The task is to find the pressure at which the band gap of Se2C (Pa-3) reaches 2.21 eV, within 0.02 eV. This is answered by calculations with LDA in GPAW. All calculations use crystal structures that had previously been relaxed with r2SCAN+rVV10. A run may be performed at each of the settings 0, 0.5, 1, 1.5 and 2 GPa, but at no other setting.

The first run, at 0 GPa, gives 2.42 eV.

The first run, at the extreme setting, gave a value that was too high, which leaves only one direction open. The run at 1 GPa comes next and yields 2.21 eV. The result agrees with the target of 2.21 eV within the tolerance, so the search is complete after two runs.